Here we search for the strain along [001] under uniaxial stress that gives SiO2 (I4_1/amd) a density of 3.81 g/cm³, within 0.01 g/cm³, using PBEsol in Quantum ESPRESSO. Keep in mind that runs can be done at -2, -1, 0, +1 and +2 % and nowhere in between.

A first run at 0 % gives 3.85 g/cm³. The current value is too high. Since stretching a crystal usually lowers its density, we choose +2 %, and the result is 3.81 g/cm³. The result is within the tolerance, so no more runs are needed. The search took two runs.